# Finding the biaxial strain in the (100) plane that gives Pb6SeS5 (C2/m) a wanted in-plane stress

Using PET-OMat-S in UPET, we look for the biaxial strain in the (100) plane at which the in-plane stress of Pb6SeS5 (C2/m) comes to 2.657 GPa, with a tolerance of 0.300 GPa. For this question, the available settings are -3, -1.5, +1.5 and +3 %, and we cannot compute any values in between.

At -1.5 %, our first run yields -1.392 GPa. So far the result is too low. We know that more stretching needs more tensile stress. This points to +3 %, which yields 2.485 GPa. The search stops here, with two runs in total, because this value matches 2.657 GPa closely enough.